We searched for the biaxial strain in the (001) plane at which the density of TiSiO4 (Cmmm) equals 4.183 g/cm³ to within 0.005 g/cm³. All runs used rigid-ion Morse as implemented in LAMMPS. The calculations are limited to -1, -0.5, 0, +0.5 and +1 %.

At 0 %, the first calculation gave 4.134 g/cm³. So far the result is too low. It is known that stretching a crystal usually lowers its density. The search therefore moves to -1 %. There the value is 4.185 g/cm³. This meets the tolerance. In total, the search required two runs. Between the runs, the value of 4.183 g/cm³ would be reached at roughly -0.961 %.